Among 14 crystals of space group P3m1, the aim was to find one with a Fermi velocity of 3.1 ×10⁵ m/s within 0.1 ×10⁵ m/s. The Fermi velocity was calculated for one candidate at a time with r2SCAN in VASP 6.6.1. Before the properties were calculated, each structure had been relaxed at the LDA level.

The table below lists the mean atomic mass, known in advance for each candidate.

| candidate | mean atomic mass (u) |
|---|---|
| CdSiBi2 | 139.61 |
| MnFePt | 101.95 |
| ZrNbN2 | 53.04 |
| CdSiAs2 | 72.58 |
| HfMoCO | 75.61 |
| CdSiSb2 | 96.00 |
| CdSiP2 | 50.61 |
| SrSiCO | 35.93 |
| HfNbN2 | 74.85 |
| HfMoPC | 79.36 |
| EuSiCO | 52.01 |
| TiNbN2 | 42.20 |
| HfMoAsC | 90.34 |
| HfMoCN | 75.11 |

Among crystals of space group P3m1, earlier results showed that the Fermi velocity was mostly higher where the mean atomic mass was higher, and candidates were chosen accordingly.

A first calculation for CdSiAs2 yielded a Fermi velocity of 3.8 ×10⁵ m/s.

The next candidate, CdSiP2, was chosen for its lower mean atomic mass of 50.61 u, because the previous value was too high. It gave 3.7 ×10⁵ m/s.

The result was too high, so a crystal with a lower mean atomic mass was chosen next: SrSiCO, with a mean atomic mass of 35.93 u. It gave 1.5 ×10⁵ m/s.

A linear estimate from the two most recent results put the target near a mean atomic mass of 46.61 u. The closest remaining candidate was TiNbN2, with 42.20 u, which yielded 3.1 ×10⁵ m/s.

This crystal was therefore the one sought, and the search ended.